**Tuning the minimum direct gap of SrHfSnPbO6 (Pmmm) by pressure**

The question here is which pressure gives SrHfSnPbO6 (Pmmm) a minimum direct gap of 4.82 eV, within 0.01 eV, and we settled it with HSE06@PBE calculations in GPAW 26.7.0. We took structures that had already been relaxed with PBE. The available runs are restricted to 0, 3, 6, 9 and 12 GPa, and intermediate settings were not computed.

The search began at 0 GPa, where the value is 4.59 eV. With the first run at an extreme setting giving too low a value, there was only one way to go, and 3 GPa was run next, giving 4.68 eV.

By a linear estimate from the last two results the target lies near 7.7 GPa, so the next run was at 9 GPa, the closest available, giving 4.79 eV. A linear estimate from the last two runs points to about 10.6 GPa. We used 12 GPa, as near to this as possible, and found 4.84 eV. None of the available settings gives a result within the tolerance of the target. The target, 4.82 eV, sits between the results at the adjacent settings 9 GPa and 12 GPa. The closer one is 12 GPa, at 4.84 eV, and linear interpolation places the target at roughly 10.8 GPa.

All of these runs are collected in the following table in the order in which they were carried out.

| pressure (GPa) | minimum direct gap (eV) |
|---|---|
| 0 | 4.59 |
| 3 | 4.68 |
| 9 | 4.79 |
| 12 | 4.84 |